## The pressure needed for a set lattice parameter b of TaPtS4 (P2/m)

Search over pressure for TaPtS4 (P2/m), target lattice parameter b 3.4870 Å within 0.0020 Å, using PBE+D3(BJ) in GPAW 26.7.0. Settings other than 0, 1, 2 and 3 GPa cannot be run.

The first setting, 0 GPa, gives 3.4977 Å. Because pressure usually shortens the lattice parameters and the current value is too high, 1 GPa is tried next. It gives 3.4866 Å.

This lies within tolerance. No further runs are needed. By interpolation between runs, 3.4870 Å itself lies at about 0.96 GPa.